The question here is at which strain along [0001] under uniaxial stress the Fermi velocity of AuPt (WC type) reaches 8.135 ×10⁵ m/s, to within 0.020 ×10⁵ m/s. We answer it with r2SCAN calculations in VASP. The set of possible runs is fixed: -1, -0.5, 0, +0.5 and +1 %.

The first run, at 0 %, gives 7.930 ×10⁵ m/s. This is below the target. With only one point, the direction is not yet clear, so we try -1 % next, which gives 7.702 ×10⁵ m/s. The linear estimate based on the last two results is about +0.90 %, so the next run is at +1 %, the nearest available setting. It gives 8.135 ×10⁵ m/s. That is within the tolerance, and the search is complete.